A search of crystals of three elements by band gap

This section searches 10 crystals of three elements for one with a band gap of 5.7 eV. A deviation of 0.2 eV is allowed. Each candidate is calculated separately with mBJ in VASP. The crystal structures had been relaxed with PBEsol before these calculations. Each candidate has a known mean atomic mass. These values are given below.

| candidate | mean atomic mass (u) |
|---|---|
| MgAl2O4 (Imma) | 20 |
| SiGeO4 (C2) | 27 |
| Hf2SnO6 (C222) | 64 |
| Sr3SO2 (P-3m1) | 54 |
| Ca3PN (Pnma) | 33 |
| TaCrO4 (I4_1md) | 49 |
| InB5N6 (P31m) | 21 |
| Al4AsP3 (R3m) | 34 |
| Al3GaSb4 (Pm) | 80 |
| AlBN2 (P3m1) | 16 |

Among crystals of three elements, a higher mean atomic mass mostly goes with a smaller band gap. This is known from earlier results. It helps us choose the next candidate. First, Sr3SO2 is calculated. The result is 3.8 eV. This is too low. The next choice is Al4AsP3, which has a lower mean atomic mass of 34 u. Its result is 2.1 eV. The result for Al4AsP3 moved away from the target, against the rule of thumb. So the mean atomic mass is not all that counts. The search continues. Since the value is too low, the search moves to a lower mean atomic mass. The next candidate is AlBN2, with 16 u. It gives 5.7 eV. The target of 5.7 eV is met within the tolerance. The search over crystals took three runs.